Among 14 films that contain silicon, a crystal with a work function of 4.023 eV within 0.050 eV is sought. The candidates are calculated one after another with PBEsol in VASP 6.6.1.

The mean nearest-neighbour distance of each candidate, known from earlier calculations, is listed in the following table.

\begin{tabular}{lrrr}
\hline
candidate & crystal structure & film & mean nearest-neighbour distance (Å) \\
\hline
HfTiSi4(110) & F222 & 8.4 Å & 2.53 \\
NiPdSi2(001) & P2\_1 & 9.3 Å & 2.38 \\
Ni3IrSi4(001) & – & 11 Å, Ir at the surface & 2.28 \\
NbSi2(0001) & P6\_422 & 13.1 Å & 2.57 \\
SrSi2(11-20) & – & 10 Å, Sr at the surface & 2.67 \\
TiVSi2(010) & Cmmm & 8.4 Å & 2.51 \\
BeOs2Si(110) & Heusler & 6.1 Å & 2.44 \\
Si3GeC2(11-20) & P3m1 & 8.1 Å & 1.93 \\
W2Si3Ge(010) & Amm2 & 9.1 Å & 2.53 \\
NiSi2(111) & fluorite & 6.2 Å & 2.30 \\
Co3Ni2Si10(001) & C2/m & 8.0 Å & 2.29 \\
NiRuSiGe(010) & Pmn2\_1 & 16.5 Å & 2.35 \\
ZrHfSi2(010) & Pmc2\_1 & 5.2 Å & 2.55 \\
HfCoIrSi2(110) & Cmme & 4.8 Å & 2.34 \\
\hline
\end{tabular}

For films that contain silicon, it is known from earlier results that the work function is mostly smaller where the mean nearest-neighbour distance is larger. This relation served as a guide in the search. A value of 5.112 eV is found for the first candidate, Co3Ni2Si10(001). This result is too high, so a crystal with a larger mean nearest-neighbour distance is taken next: SrSi2(11-20), with a mean nearest-neighbour distance of 2.67 Å. It gives 3.547 eV. A straight line through the last two results places the target at a mean nearest-neighbour distance of about 2.55 Å. Of the remaining candidates, ZrHfSi2(010) comes nearest (2.55 Å) and gives 4.028 eV. This crystal meets the target within the tolerance and is thus the one being looked for.